### Electron affinity of Zn2Cd2SeS3 (R3m) as a function of thickness of a film with (11-20) faces

The question is at which thickness of a film with (11-20) faces the electron affinity of Zn2Cd2SeS3 (R3m) reaches 4.177 eV, within 0.030 eV. I answered it with LDA calculations in SIESTA. I took structures that had already been relaxed with HSE06. Any run would have to use one of 4, 6, 8 and 10 Å.

At 4 Å, the first result is 3.611 eV.

My first run sat at the very end of the available settings. Its value came out too low. So the search can only move in one direction. I ran 6 Å next. The result is 3.939 eV.

The change went the right way but fell short. Going on to 8 Å gives 4.100 eV.

That step went the right way but not far enough. So I went further, to 10 Å. It gives 4.170 eV.

This one is within the tolerance. The search is finished.